We look for the pressure that gives IrRu6 (P-3m1) a lattice parameter c of 29.85 Å, within 0.01 Å. Each run is a PBEsol calculation in VASP. Runs were possible at a fixed set of settings only. These were 0, 1.5, 3 and 6 GPa.

The first run is at 3 GPa. It gives 29.81 Å. It is known that pressure usually shortens the lattice parameters. With the value too low, the search turns to 1.5 GPa. The result there is 29.85 Å. That meets the target of 29.85 Å, so the search is over.